We wish to know the biaxial strain in the (100) plane at which the in-plane stress of Si5Ge3C4 (Pm) comes to 2.783 GPa, give or take 0.300 GPa. Calculations with PBE, carried out in VASP, will settle the question. The settings at which a run can be made are -1.6, -0.8, +0.8 and +1.6 %, and none besides.

The opening run is made at -0.8 %, and it returns -1.466 GPa. Our value is too low at this stage. Since more stretching needs more tensile stress, the next setting to try is +0.8 %, and it gives 1.262 GPa. A straight line through the last two runs reaches the target at about +1.69 %. The nearest available setting is +1.6 %, which gives 2.668 GPa. We are within the tolerance, so the search is complete.